### Locating a desired effective hole mass among crystals that contain indium

Using vdW-DF-cx in SIESTA, the effective hole mass was computed candidate by candidate to find, among 11 crystals that contain indium, one at 0.66 mₑ within 0.02 mₑ. The geometries were taken from an earlier relaxation with PBEsol. Prior calculations supplied the band gap for the candidates, which is tabulated as follows.

```
candidate     structure  band gap (eV)
Y4AlGaIn4N10       P2/m          1.354
Sc4AlInN6            Cm          0.802
Al4GaIn7N12        P3m1          0.597
AlIn4P5             R3m          1.067
YSc4InN6             Cm          0.471
AlIn4As3P2        I-4m2          0.502
Sc2Al2InN5          R3m          1.228
ScInN2             R-3m          1.002
Sc3In2N5           R-3m          1.184
AlGa2In3N6         P31m          0.661
InAlN2             P3m1          1.091
```

Candidates were chosen according to earlier findings for crystals that contain indium, in which a larger band gap mostly accompanied a larger effective hole mass. The calculation for Sc3In2N5, the first candidate, yielded 0.41 mₑ. As the result was too low, Y4AlGaIn4N10 followed, with a larger band gap of 1.354 eV. It gave 0.65 mₑ. The result met the target of 0.66 mₑ within the tolerance, and this crystal was taken as the one sought.